Sought among 13 crystals of space group Pnma: an effective hole mass of 0.56 mₑ, within 0.04 mₑ. Candidates are calculated one at a time with r2SCAN+rVV10 in VASP.

Each candidate's band gap is already known from earlier calculations:

```
candidate  band gap (eV)
Sc2Se3               0.5
AlGaO3               3.6
BiSeI                1.8
SnCl2                3.3
BiSI                 2.1
MoS3                 0.9
SnI2                 2.1
MoO3                 2.3
HgSe                 1.1
BiIO                 2.3
BiSBr                2.3
YGaO3                4.8
SnS                  1.0
```

Earlier results for crystals of space group Pnma show that a larger band gap mostly goes with a larger effective hole mass. This guides the choice of candidates.

1. Candidate 1 is BiIO, with an effective hole mass of 0.79 mₑ.
2. The value is above the target, so the next candidate has a smaller band gap. This is BiSeI (1.8 eV), which gives 0.75 mₑ.
3. Above the target, so a smaller band gap is tried next. HgSe, at 1.1 eV, gives 0.62 mₑ.
4. Linear estimate for band gap: about 0.8 eV. Next MoS3, the nearest remaining at 0.9 eV: 1.12 mₑ.
5. For MoS3 the value went the wrong way, so band gap is not the only factor. Continuing. To bring the value down, the next candidate has a smaller band gap. This is Sc2Se3 at 0.5 eV, giving 0.54 mₑ.

Match found after five runs: this crystal meets 0.56 mₑ within tolerance.